The aim here is a basal-plane phonon-limited resistivity at 300 K of 14.21 μΩ cm for YB2 (P6/mmm), accurate to 0.10 μΩ cm, and the setting to vary is the pressure. All runs use r2SCAN in the unnamed code. We should keep in mind that runs can only be made at the following settings: 0, 3, 6 and 12 GPa.

The first calculation is done at 12 GPa. It gives 11.80 μΩ cm. The first run used a setting at one end of the available range, and its value came out too low. Only settings on one side remain, so the next run uses 3 GPa. It gives 13.45 μΩ cm. From a linear estimate based on the last two runs, the target should lie near −1.1 GPa. The run at 0 GPa, as close as the settings allow, gives 14.20 μΩ cm. That meets the tolerance, and we can stop after three runs.